### Finding the strain along [100] under uniaxial stress that gives MgZnO2 (P4/mmm) a chosen volume per atom

At which strain along [100] under uniaxial stress does the volume per atom of MgZnO2 (P4/mmm) reach 9.22 Å³ within 0.01 Å³? Determined by calculations with rigid-ion Morse in LAMMPS 22 Jul 2025. The available settings are limited to -4.5, -3, -1.5 and 0 %.

Run 1 at 0 %: 9.29 Å³.
It is known that stretching a crystal usually gives it more volume. With the value too high, this favours −1.5 %, which gives 9.22 Å³.
That matches 9.22 Å³ within tolerance, and the search stops here, after two runs.